## Finding the pressure at which MoSeO2 (P4/mmm) reaches a target lattice parameter a

Goal: find the pressure that gives MoSeO2 (P4/mmm) a lattice parameter a of 3.75 Å, to within 0.01 Å. Method: PET-OMat-S in UPET 0.3.1. The available settings are 0, 5, 10 and 15 GPa. No other values can be run.

First run: 0 GPa. Result: 3.79 Å.

We try 5 GPa next, because the value is too high and pressure usually shortens the lattice parameters. The run gives 3.75 Å.

That is close enough to 3.75 Å. We stop here.